## The biaxial strain in the (111) plane at which Li2O (antifluorite) attains a given minimum optical phonon frequency

Which biaxial strain in the (111) plane brings the minimum optical phonon frequency of Li2O (antifluorite) to 496.58 cm⁻¹, within 3.00 cm⁻¹, was established by successive rigid-ion Morse calculations with LAMMPS. Calculations are available only at -2, -1, 0, +1 and +2 %, so the search is confined to these settings.

Starting at 0 %, the calculation gives 487.41 cm⁻¹.

The result lies below the target. To find out which way to go, a further run at -1 % was performed, which gives 495.28 cm⁻¹.

That result falls within the tolerance, which brought the search to an end.